For RbRuMoAs2 (I-4m2), the strain along [110] under uniaxial stress is sought at which the volume per atom equals 23.63 Å³ to within 0.01 Å³. The volume per atom is calculated with PBE using Quantum ESPRESSO. The accessible settings are limited to 0, +0.8, +1.6 and +2.4 %, and the answer is therefore confined to these values.

The initial run at 0 % returned 23.48 Å³.

Since the value so far is too low and stretching a crystal usually gives it more volume, the search continued with +1.6 %. This run gave 23.57 Å³.

According to a linear estimate based on the last two runs, the target lies at about +2.67 %. The nearest possible setting is +2.4 %, and it gave 23.64 Å³.

The result agrees with the target of 23.63 Å³ within the tolerance, so no further runs are needed. The search took three runs.